Calculations with PBE in Quantum ESPRESSO 7.5 are used to find the pressure at which the maximum zone-centre phonon frequency without LO shift of HfO2 (P4_2/nmc) matches 667 cm⁻¹, with a tolerance of 2 cm⁻¹. Runs were possible at 0, 2, 4 and 8 GPa only, and the discussion below is confined to these settings.

Beginning at 0 GPa, the first run returns 651 cm⁻¹.

An extreme setting was chosen for the first run, and the result falls short of the target. Consequently the search is confined to one side of the range. The next run, at 4 GPa, returns 663 cm⁻¹.

Proceeding in the same direction, as the last step was insufficient, the next run at 8 GPa yields 674 cm⁻¹.

The results for the adjacent settings 4 GPa and 8 GPa bracket the target of 667 cm⁻¹, and no setting lies between them. Since neither result is within the tolerance, the search concludes without success. The best available setting is 4 GPa, which gives 663 cm⁻¹, while linear interpolation places the target at about 5.5 GPa.